## Searching crystals that contain barium for a chosen volume per atom

The aim was to find, among 13 crystals that contain barium, one whose volume per atom is 18.3 Å³ to within 1.0 Å³, calculating candidates one after another with PBE in VASP 6.6.1. The candidates and their known mean atomic mass are as follows.

```
candidate	mean atomic mass (u)
BaMg2B2 (Fmmm)	41.5
Ba3Al5 (P6_3/mmc)	68.4
BaCaSn4O8 (P-31m)	55.7
BaTlN (Cmmm)	118.6
BaAl3 (Cu3Au type)	54.6
BaHf (WC type)	157.9
BaCd3Se4 (P-6m2)	98.8
Ba3TeC3 (Pm-3m)	82.2
BaTa3O2 (P-4m2)	118.7
BaY (Cmcm)	113.1
Ba3Co (Cu3Au type)	117.7
BaNd (rock salt)	140.8
Ba4Er (P31m)	143.3
```

The choice is guided by earlier results for crystals that contain barium, in which a higher mean atomic mass mostly came with a larger volume per atom.

The search began with BaY, with a result of 43.3 Å³. The result exceeds the target, so the next choice was BaAl3, with its lower mean atomic mass of 54.6 u. It gives 25.6 Å³. The value is above the target, and the next candidate therefore has a lower mean atomic mass. For BaMg2B2, with 41.5 u, the result is 18.4 Å³. That is close enough to the target, 18.3 Å³, and the search ends with this crystal after three runs.